This search looks for a crystal with a mean nearest-neighbour distance of 2.8326 Å, within 0.0400 Å, among 17 crystals that contain lithium. Each candidate in turn gets a rev-vdW-DF2 calculation in Quantum ESPRESSO 7.5. The following table gives the mean atomic mass of the candidates, known before the search.

| candidate | structure | mean atomic mass (u) |
|---|---|---|
| Li2MgPb | Heusler | 61.35 |
| LiInO2 | P4/mmm | 38.44 |
| LiIr | WC type | 99.58 |
| Li2S | rutile | 15.31 |
| LiSbO2 | P4mm | 40.17 |
| LiPO2 | P4mm | 17.48 |
| LiBr | I4/mmm | 43.42 |
| LiCl | CsCl type | 21.20 |
| LiTaAuCl6 | R3 | 66.40 |
| LiAgCl2 | P4/mmm | 46.43 |
| LiAsO2 | P4mm | 28.46 |
| LiCl | zinc blende | 21.20 |
| LiGa3As2Se2 | P-4m2 | 65.49 |
| Li2MgIn | Heusler | 38.25 |
| BaLiF3 | cubic perovskite | 40.25 |
| LiC12 | P6/mmm | 11.62 |
| LiI | I4/mmm | 66.92 |

The search draws on earlier results for crystals that contain lithium, which show that a higher mean atomic mass mostly comes with a larger mean nearest-neighbour distance.

The search begins with LiC12. Its mean nearest-neighbour distance comes out at 1.5022 Å. To bring the result up toward the target, we choose a higher mean atomic mass: LiI with 66.92 u, giving 2.8256 Å. This crystal matches the target of 2.8326 Å, so no further candidate is needed.